### Selecting from crystals of three elements by mean nearest-neighbour distance

Task: among 15 crystals of three elements, identify one whose mean nearest-neighbour distance is 2.11 Å to within 0.03 Å. The mean nearest-neighbour distance is obtained with CHGNet 0.3.0 calculations in the chgnet package, one crystal at a time.

For every candidate the mean atomic mass is known in advance:

```
candidate                 mean atomic mass (u)
MgCd2O3 (P3m1)                           49.52
TiPdGe (P-62m)                           75.64
PbZrO3 (I4/mcm)                          69.28
TiZnO3 (Imma)                            32.25
Mg2Cd3Te5 (I-4m2)                       102.38
SrAl2Si2 (P-3m1)                         39.55
TiWO5 (Pmma)                             44.53
SrVO3 (cubic perovskite)                 37.31
Al4GaIr5 (P4/mmm)                       113.88
Al4Ni3Pt (R3)                            59.89
Al2SbAs (R3m)                            62.66
TiWO5 (Amm2)                             44.53
CrCoP (Pnma)                             47.30
GaAlN2 (Cm)                              31.18
NiWSi (Amm2)                             90.21
```

Earlier results suggest that, for crystals of three elements, a higher mean atomic mass usually comes with a larger mean nearest-neighbour distance, so we choose accordingly.

The first candidate is Al4Ni3Pt. Its mean nearest-neighbour distance comes out at 2.45 Å. The value is too high. Moving to a lower mean atomic mass, TiZnO3 (32.25 u) gives 1.96 Å. From the last two results, a straight line places the target at about 40.71 u in mean atomic mass. We take SrAl2Si2 (39.55 u) and obtain 2.67 Å. Too high, so SrVO3 is tried next, with its lower mean atomic mass of 37.31 u. Result: 2.11 Å. The result agrees with the target of 2.11 Å within the tolerance, so this is the crystal sought.